The ionisation energy of films with (110) faces and the selection of a candidate

Calculations with PBEsol in Quantum ESPRESSO 7.5 were made one candidate at a time to find which of 10 films with (110) faces had an ionisation energy of 4.60 eV, with a tolerance of 0.07 eV.

Values of the band gap, known for each candidate from earlier work, are given in the table below.

```
candidate      crystal structure                     film  band gap (eV)
InAs(110)            zinc blende                    4.3 Å          1.492
Cs2PtH6(110)               Fm-3m                   12.5 Å          3.715
Al5Ga2N7(110)                  –  11 Å, Ga at the surface          2.436
SiC(110)             zinc blende         10.8 Å, H-capped          1.687
Cd2As2O7(110)               C2/m                    5.5 Å          2.058
BaTe(110)              rock salt                    7.4 Å          0.857
MgSiN2(110)                I-42d                   11.4 Å          2.706
CaSe(110)              rock salt                   10.5 Å          1.613
Rb3I2Br(110)              P4/mmm                   12.1 Å          3.348
Ge(110)                  diamond          6.0 Å, H-capped          1.106
```

Previous results had indicated that, among films with (110) faces, a larger band gap usually meant a higher ionisation energy, and candidates were chosen with this in view.

1. Starting with BaTe(110), the calculation gave 3.61 eV.
2. The value lay below the target. The next candidate therefore had a larger band gap: SiC(110), with 1.687 eV, which gave 5.08 eV.
3. A straight line through the last two results put the target at a band gap of about 1.416 eV. Of the candidates left, InAs(110) came nearest, at 1.492 eV, and it gave 5.09 eV.
4. For InAs(110), the value moved away from the target rather than toward it. This showed that the band gap did not decide everything, and the search was continued. Since the result was too high, the search moved to Ge(110), a crystal with a smaller band gap of 1.106 eV. Its value was 4.57 eV.

This crystal matched the target, and the search was complete after four runs.